We look for the thickness of a film with (110) faces that brings the density of states near the Fermi level of Mo (bcc) to 0.84 states/eV per atom within 0.01 states/eV per atom, calculating with PBE in Quantum ESPRESSO. The possible settings for a run are limited to 6.7, 11.2, 15.7 and 20.1 Å, so the answer has to be found among these values.

Starting at 15.7 Å, the result is 0.79 states/eV per atom. Since the result is too low and the direction of change is not yet known, a second setting, 6.7 Å, is tested. It gives 1.03 states/eV per atom. Between 6.7 Å and 15.7 Å the value crosses the target. Trying 11.2 Å, a setting in that interval, gives 0.84 states/eV per atom. That is within the tolerance, and no further run is needed.